Picking from crystals that contain selenium by formation energy

Target formation energy: -0.184 eV/atom, within 0.030 eV/atom. Candidates: 10 crystals that contain selenium. Calculated one by one, PBE+D3(BJ), Quantum ESPRESSO. Earlier calculations give the mean nearest-neighbour distance of each candidate. They are listed below.

| candidate | structure | mean nearest-neighbour distance (Å) |
|---|---|---|
| Cs2HgSe | Heusler | 3.70 |
| Cd6SeS5 | P3m1 | 2.55 |
| LiAlSe2 | R-3m | 2.59 |
| Ga2TeSe2 | R3m | 2.63 |
| AlAuSeO | R3m | 2.30 |
| GaIn3Se3S | P3m1 | 2.58 |
| Ga4TeSeS2 | R3m | 2.44 |
| Bi2TeSe | P3m1 | 3.02 |
| In4TeSe2S | P3m1 | 2.68 |
| Bi5SbTe5Se | P3m1 | 3.07 |

Among crystals that contain selenium, earlier results link a larger mean nearest-neighbour distance to a higher formation energy in most cases. The choice follows this. GaIn3Se3S first. Result: -0.512 eV/atom. This is below the target, so a crystal with a larger mean nearest-neighbour distance is next: Bi2TeSe, with 3.02 Å. It gives -0.262 eV/atom. Linear estimate: mean nearest-neighbour distance near 3.16 Å. Nearest remaining candidate is Bi5SbTe5Se, at 3.07 Å. Got -0.203 eV/atom. So this crystal meets the target of -0.184 eV/atom. Search finished after three runs.